I wanted to find the share of Os replaced by Fe at which In3Os (P4_2/mnm) has a lattice parameter c of 7.363 Å (tolerance 0.001 Å), so I ran UPET 0.3.1 with PET-OMat-S at several settings. Runs are possible only at 0, 25, 50 and 100 %.

I started at 25 % and got 7.361 Å. Since the value was too low and one run says nothing about the direction, I checked 100 % too and found 7.207 Å. Wrong direction. On the other side, at 0 %, I got 7.363 Å. This meets the target of 7.363 Å within the tolerance, and I ended the search after three runs.